The search looks among 12 crystals of space group R-3m for one with a band gap of 1.21 eV, to within 0.20 eV. Candidates are calculated one after the other with r2SCAN+D3(BJ)-ATM in the unnamed plane-wave code. The geometries come from an earlier relaxation with r2SCAN. Below, each candidate is listed with its mean atomic mass, which is known beforehand.

| candidate | mean atomic mass (u) |
|---|---|
| Nb3Ru2N5 | 55.1 |
| KCd4As3 | 89.2 |
| Ba3P2O8 | 46.3 |
| Sr3Ta2O8 | 57.9 |
| LaCuO2 | 58.6 |
| Zr4HfO10 | 46.9 |
| YCuO2 | 46.1 |
| Cd4TeS3 | 84.2 |
| Zr2Nb3N5 | 53.1 |
| CsCd4As3 | 100.9 |
| Ca3LiMgB3N6 | 19.1 |
| AgGaS2 | 60.4 |

In earlier results for crystals of space group R-3m, mean atomic mass and band gap have mostly moved in opposite directions, a higher mean atomic mass going with a smaller band gap. This helps decide which candidate to try.

First, Sr3Ta2O8 is calculated. Its band gap is 4.88 eV. That is too high, so a crystal with a higher mean atomic mass comes next: CsCd4As3, whose mean atomic mass is 100.9 u. It gives 0.00 eV. A straight line through the last two results puts the target at a mean atomic mass of about 90.2 u. Among the crystals left, KCd4As3 comes nearest, at 89.2 u, and gives 0.00 eV. Since the value is too low, the search turns to a lower mean atomic mass, choosing Cd4TeS3 (84.2 u). It gives 0.00 eV. Too low, so AgGaS2 is tried next, with a lower mean atomic mass of 60.4 u. Its result is 1.24 eV. This crystal is the one that was looked for, so the search ends after five runs.